### A search among crystals of space group Cmcm for a specified Debye temperature

Among 12 crystals of space group Cmcm, a crystal with a Debye temperature of 111.8 K, within 20.0 K, is sought. The candidates are calculated individually with PET-OMAD-S in UPET 0.3.1.

For each candidate, the mean nearest-neighbour distance has already been calculated. These values are as follows.

<table>
<tr><th>candidate</th><th>mean nearest-neighbour distance (Å)</th></tr>
<tr><td>HfAl</td><td>2.7320</td></tr>
<tr><td>RbAg2I3</td><td>2.9666</td></tr>
<tr><td>YSc2In2N5</td><td>2.2628</td></tr>
<tr><td>RbCuS2</td><td>2.4663</td></tr>
<tr><td>NaAgS</td><td>2.5433</td></tr>
<tr><td>ScZrBC2</td><td>1.7877</td></tr>
<tr><td>NiB</td><td>1.9339</td></tr>
<tr><td>TiAl2</td><td>2.7168</td></tr>
<tr><td>VAlB</td><td>2.0808</td></tr>
<tr><td>MoO3</td><td>1.7753</td></tr>
<tr><td>Zr2HfN3</td><td>2.2450</td></tr>
<tr><td>ZrSi</td><td>2.5876</td></tr>
</table>

Earlier results for crystals of space group Cmcm show that those with a larger mean nearest-neighbour distance mostly have a lower Debye temperature. This relation guides the choice of the next candidate.

MoO3 is calculated first. Its Debye temperature is 464.4 K.

The value lies above the target. Moving to a larger mean nearest-neighbour distance, the next choice is RbCuS2 (mean nearest-neighbour distance: 2.4663 Å), with the result 144.3 K.

On a linear estimate from the last two results, a mean nearest-neighbour distance of roughly 2.5365 Å is required. The nearest remaining candidate is NaAgS, at 2.5433 Å, which yields 221.9 K.

For NaAgS, the result departs from the target despite the trend, which indicates that factors other than mean nearest-neighbour distance play a part. The search goes on. Being too high, the last result points to a larger mean nearest-neighbour distance. HfAl, with 2.7320 Å, is calculated next and gives 372.0 K.

The value for HfAl runs counter to the rule of thumb, moving away from the target. Mean nearest-neighbour distance is therefore not the sole guide, and further candidates are considered. Being too high, the last result points to a larger mean nearest-neighbour distance. RbAg2I3, with 2.9666 Å, is calculated next and gives 108.8 K.

This crystal therefore meets the requirement, and the search concludes after five runs.